### Screening crystals of 5 elements for a given formation energy

Question: which of 11 crystals of 5 elements reaches a formation energy of -0.4245 eV/atom, within 0.1000 eV/atom? I compute candidates one by one using r2SCAN in VASP 6.6.1. For each candidate, the mean nearest-neighbour distance is already known from earlier calculations:

```
candidate               mean nearest-neighbour distance (Å)
ZrHfNbVO8 (I-4)                                      1.9558
Zn2SnPbSb2As2 (Ama2)                                 2.5697
AlGaInSbAs2 (Pm)                                     2.5291
TiNbSiGeO8 (I-4m2)                                   1.7454
Ba2SrHf4PbO12 (I4/mmm)                               2.2331
BaSrTiSnO6 (F-43m)                                   2.1545
Ta2Nb2RuMoN6 (P-6)                                   2.0590
LaTiRuSnO6 (F-43m)                                   2.1132
Ba2LaNbCu2O8 (P4/mmm)                                2.1450
KBe2BO3F2 (R-3c)                                     1.5904
Ta2Nb2WMoP6 (Amm2)                                   2.4909
```

For crystals of 5 elements, earlier results show mean nearest-neighbour distance and formation energy mostly rising together: a larger mean nearest-neighbour distance usually means a higher formation energy. I pick candidates accordingly.

Starting with LaTiRuSnO6, I obtain -2.3933 eV/atom.

Since the value falls short, I move to a larger mean nearest-neighbour distance and choose Zn2SnPbSb2As2 (2.5697 Å). The result is -0.0972 eV/atom.

A straight line through the last two results puts the target at a mean nearest-neighbour distance of about 2.5046 Å. Of those left, Ta2Nb2WMoP6 comes nearest (2.4909 Å), and it gives -0.8859 eV/atom.

From a straight line through the two latest results, the target lies near a mean nearest-neighbour distance of 2.5370 Å. AlGaInSbAs2, with 2.5291 Å, is closest and gives -0.3594 eV/atom.

This crystal meets the target, which ends the search after four runs.